This section identifies which of 10 crystals of four elements has a mean nearest-neighbour distance of 2.12 Å, within 0.02 Å. The mean nearest-neighbour distance is calculated for one candidate at a time with LDA in ABINIT. The following table gives the known mean atomic mass of every candidate.

```
candidate          mean atomic mass (u)
CaZnSi2O6 (C2/c)                  25.76
BaHf2PbO6 (I4mm)                  79.75
BaSrCu4O4 (I-4m2)                 54.31
TaAlGe2O8 (I-4m2)                 40.10
Sr2VAlO6 (Fm-3m)                  34.92
Zr2TaC2N (P-3m1)                  66.90
Hf2TaC2N (P-3m1)                  95.99
Ti2TaC2N (P-3m1)                  52.45
HfPbSO2 (P4/mmm)                  89.95
Ga2InAs2N (P3m1)                  69.69
```

Earlier calculations on crystals of four elements indicate that mean atomic mass and mean nearest-neighbour distance mostly rise together: a higher mean atomic mass usually accompanies a larger mean nearest-neighbour distance. The candidates are chosen accordingly.

The initial calculation, for Hf2TaC2N, yields 2.23 Å.

As the result exceeds the target, the next candidate has a lower mean atomic mass. This is BaHf2PbO6, at 79.75 u, which gives 2.16 Å.

A straight line through the last two results places the target at a mean atomic mass of about 70.47 u. Of the remaining candidates, Ga2InAs2N comes closest (69.69 u) and gives 2.23 Å.

With Ga2InAs2N, the result moves away from the target, which shows that the mean atomic mass is not all that counts. The search is continued. As the result exceeds the target, the next candidate has a lower mean atomic mass. This is Ti2TaC2N, at 52.45 u, which gives 2.13 Å.

With its result inside the tolerance, this crystal is the one sought, and no further candidates are examined.